**Finding the share of S replaced by Se that gives NaInS2 (R-3m) its wanted lattice parameter b**

Calculations with LDA in GPAW 26.7.0 tell us at which share of S replaced by Se the lattice parameter b of NaInS2 (R-3m) equals 3.760 Å within 0.008 Å. The available runs use 0, 25, 75 and 100 %, and nothing lies in between.

At 75 %, the first calculation yields 3.886 Å. We need a second point, because the value is too high and one run does not show the way. At 0 % we get 3.759 Å.

This meets the target of 3.760 Å within the tolerance, after two runs in total. Exactly 3.760 Å would correspond to about 0.6 %, interpolating between the runs.